## A step-by-step screen of crystals of three elements for a wanted minimum direct gap

Here we search among 10 crystals of three elements for a crystal with a minimum direct gap of 0.735 eV, give or take 0.070 eV. Each candidate is calculated separately with LDA in CP2K 2026.2. We can draw on earlier calculations here, since they give the volume per atom of every candidate. The table that follows summarizes them.

\begin{tabular}{lrr}
\hline
candidate & structure & volume per atom (Å³) \\
\hline
Al4N3F3 & C2 & 9.4 \\
Al4SbAs3 & Pmm2 & 23.7 \\
AlIn3Sb4 & P-43m & 32.3 \\
RbTlO2 & R-3m & 16.3 \\
ScAlN2 & P4/mmm & 9.7 \\
ZnPbTe2 & P-6m2 & 36.6 \\
Pb2TeSe & C2/m & 29.5 \\
GaInSe2 & P-3m1 & 26.0 \\
AlIn2N3 & P3m1 & 13.5 \\
Si2SnC3 & I-4m2 & 11.6 \\
\hline
\end{tabular}

Earlier results for crystals of three elements show that those with a larger volume per atom mostly have a smaller minimum direct gap, and we can use this to guide our choice.

For AlIn3Sb4, the first candidate, the result is 0.195 eV. That falls short of the target, so we move to a smaller volume per atom and calculate GaInSe2 (26.0 Å³). The result is 0.341 eV. The result is too low. Following our rule, we turn to Al4SbAs3, which has a smaller volume per atom of 23.7 Å³, and obtain 0.959 eV. This is where the search finishes, and it finishes without finding the crystal we wanted. From what we have learned so far, and following the rule behind the search, its volume per atom ought to fall between 23.7 Å³ and 26.0 Å³. None of the remaining candidates has a volume per atom in that interval, so no further runs are needed. For reference, the best result came from Al4SbAs3, at 0.959 eV.